## Finding a crystal with a target bulk modulus among crystals of space group Pmn2_1

To find a bulk modulus of 120 GPa, within 5 GPa, among 13 crystals of space group Pmn2_1, I ran SevenNet-0 calculations in SevenNet 0.13.0 for one candidate after another.

From earlier calculations, the volume per atom is already available for all candidates:

\begin{tabular}{lr}
\hline
candidate & volume per atom (Å³) \\
\hline
Pd4SiGe & 15.047 \\
Ni2SiGe & 12.904 \\
Mg2TeSe & 30.434 \\
IrRuSiGe & 14.682 \\
CoCuSiGe & 13.263 \\
FePI & 18.219 \\
NbNF & 13.293 \\
CoRuSiGe & 13.480 \\
YTi2AgO6 & 11.551 \\
CoAg2GeSe4 & 24.676 \\
Pt2SiGe & 16.323 \\
PdPtGe2 & 16.704 \\
Ti2Pt2SiGe & 15.504 \\
\hline
\end{tabular}

For crystals of space group Pmn2_1, previous results indicate that the volume per atom and the bulk modulus tend to move in opposite directions: where the volume per atom is larger, the bulk modulus is mostly lower. This informs the order of candidates.

The calculation for IrRuSiGe, the first candidate, gives 167 GPa. The value is too high. Moving to a larger volume per atom, the next candidate was FePI, with 18.219 Å³, and it gave 87 GPa. A linear estimate from the last two results points to a volume per atom near 16.760 Å³. The closest remaining candidate is PdPtGe2, at 16.704 Å³, which gives 122 GPa. The search ends with PdPtGe2, whose result of 122 GPa meets the target.